To find the strain along [100] under uniaxial stress at which MgGeO3 (C2/m) has a volume per atom of 11.120 Å³ within 0.007 Å³, runs at several settings are calculated with rigid-ion Morse in LAMMPS 22 Jul 2025. Calculations are available only at -0.75, 0, +0.75 and +1.5 %.

The first run, at 0 %, gives 11.079 Å³. The value found up to this point is too low. Stretching a crystal usually gives it more volume, so the search moves to +1.5 %, where the result is 11.165 Å³. A linear estimate from the two latest runs gives about +0.72 %. Running at +0.75 %, the closest available setting, yields 11.119 Å³. Since the value is now within the tolerance, no further runs are needed. The search took three runs in all.

The runs are listed here in the order in which they were made.

| strain (%) | volume per atom (Å³) |
|---|---|
| 0 | 11.079 |
| 1.5 | 11.165 |
| 0.75 | 11.119 |